The task was to identify which of 14 single layers has an ionisation energy of 6.04 eV within 0.06 eV. The ionisation energy was computed successively for individual candidates with TPSS in VASP 6.6.1. Prior to these calculations, the geometries were relaxed with PBE. Values of the band gap from earlier calculations are collected for all candidates in the following table.

```
candidate    band gap (eV)
MgCdCl4              4.454
Bi4Se3S3             1.351
ZrHfS4               1.270
GaSe                 1.970
Ga2SeS               2.169
InSbTe2Se            0.181
AlInCdTe4            0.403
SnO                  2.464
Hf2SeS3              0.999
ZrHfSeS3             0.957
HfS2                 1.373
AlInCdSe4            0.628
HfSe2                0.693
Zr2Hf2Se3S5          0.854
```

Earlier results for single layers show that those with a larger band gap mostly have a higher ionisation energy. This trend was used to guide the choice among the candidates.

1. We began with HfSe2, for which the ionisation energy is 5.66 eV.
2. With the value below the target, the search moved to ZrHfS4, a crystal with a larger band gap (1.270 eV), which gives 6.52 eV.
3. Fitting a straight line to the last two points, the target corresponds to a band gap near 0.948 eV. ZrHfSeS3, at 0.957 eV, is the nearest candidate left and yields 6.23 eV.
4. Linear estimation from the two most recent results points to a band gap of about 0.752 eV. Among the remaining crystals, Zr2Hf2Se3S5, with 0.854 eV, is closest and gave 6.08 eV.

This crystal thus satisfies the target of 6.04 eV within the tolerance and is the one sought.